The aim was to find which of 14 crystals of two elements had a minimum direct gap of 6.1 eV, within 0.2 eV. The minimum direct gap was calculated for one candidate at a time with SCAN in VASP. Before these calculations, the structures had been relaxed with PBEsol.

Known values of the mean atomic mass for the candidates were as follows:

```
candidate  structure  mean atomic mass (u)
Ta2O5           Pmm2                 63.13
WO3           P6/mmm                 57.96
SiO2          C222_1                 20.03
PtP2            Pa-3                 85.68
SiO2          P3_221                 20.03
FeSi           P2_13                 41.97
ZrO2        I4_1/amd                 41.07
WSe3          P4/mbm                105.19
Li3Bi       P6_3/mmc                 57.45
RuS2            Pnnm                 55.06
SiSn            P3m1                 73.40
RuGe           P2_13                 86.85
OsSi           P2_13                109.16
Si5Ge           P3m1                 35.51
```

Previous results for crystals of two elements indicated that the minimum direct gap mostly fell as the mean atomic mass rose, those with a higher mean atomic mass having a smaller minimum direct gap. The search followed this.

The search began with Ta2O5, which gave 3.1 eV.

Since the value fell short of the target, SiO2 (C222_1), with its lower mean atomic mass of 20.03 u, was taken next, giving 6.2 eV.

This was the crystal that was sought, and the search stopped after two runs.